This search goes through 10 crystals of three elements to find a band gap of 0.6 eV, within 0.1 eV. One candidate is calculated at a time, using rev-vdW-DF2 in Quantum ESPRESSO.

The table below gives the formation energy of every candidate, taken from earlier calculations.

| candidate | structure | formation energy (eV/atom) |
|---|---|---|
| SnPSe3 | C2/m | -0.209 |
| SnPbCl4 | R-3m | -1.203 |
| Bi3SbS8 | Cm | -0.397 |
| ReMo3Te8 | Pmm2 | -0.134 |
| ScB2P3 | Cmcm | -0.255 |
| Sn2Te2C | I4/mmm | 0.588 |
| Hf3WTe8 | Imm2 | -0.475 |
| Ba3SnI8 | P3m1 | -1.749 |
| Al2SeS | P-3m1 | -0.866 |
| MgHgS2 | R3m | -0.741 |

Among crystals of three elements, a higher formation energy mostly goes with a smaller band gap, according to earlier results. The search uses this as a guide.

For a start, ReMo3Te8 is taken. Its band gap is 0.0 eV. The result is below the target. A crystal with a lower formation energy is next, Hf3WTe8 at -0.475 eV/atom, and it gives 0.0 eV. That is too low, so the next candidate has a lower formation energy: Al2SeS, with -0.866 eV/atom. It gives 1.3 eV. The last two results, on a straight line, point to a formation energy of about -0.655 eV/atom. Among those left, MgHgS2 is closest with -0.741 eV/atom. Its result is 0.2 eV. Given the rule of the search and the results of four runs, the wanted formation energy should be between -0.866 eV/atom and -0.741 eV/atom. No candidate that has not yet been tried has a value in that span, so the search ends without a match. The best result was 0.2 eV, for MgHgS2.